**Finding a crystal with a set minimum direct gap among crystals that contain gallium**

We searched 14 crystals that contain gallium for one with a minimum direct gap of 3.11 eV (within 0.10 eV). Candidates were calculated one after another with PBE+D3(BJ) in GPAW.

Each candidate's mean nearest-neighbour distance had been calculated earlier. These values are given below.

```
candidate,mean nearest-neighbour distance (Å)
LiGaCl4 (C2/m),2.3884
AlGaInP3 (P3m1),2.3943
Ga5In3TeSe7 (Cm),2.5191
GaInS2 (R3m),2.4452
Ga8Te2Se5S (P3m1),2.4828
Al2Ga5InTe8 (P3m1),2.6044
Ga2HgSe4 (I-4),2.4758
Al2GaN3 (I-4m2),1.9107
Ga2In4TeSe5 (Cm),2.5978
GaP (R-3m),2.2992
GaInSeS (P-3m1),2.5119
Ga3As2P (Cm),2.4155
AlGa2InSe4 (P3m1),2.5158
Ga3InTe4 (P3m1),2.6272
```

Earlier results had shown that, for crystals that contain gallium, the mean nearest-neighbour distance and minimum direct gap mostly move in opposite directions, a larger mean nearest-neighbour distance going with a smaller minimum direct gap. This informed the choice.

For Al2Ga5InTe8, the first candidate, the result was 0.64 eV. Since the result was too low, we chose GaP, with a smaller mean nearest-neighbour distance (2.2992 Å). Its result was 1.21 eV. Too low. The next candidate, Al2GaN3, had a smaller mean nearest-neighbour distance of 1.9107 Å and came out at 3.09 eV. So this was the crystal in question, found after three runs.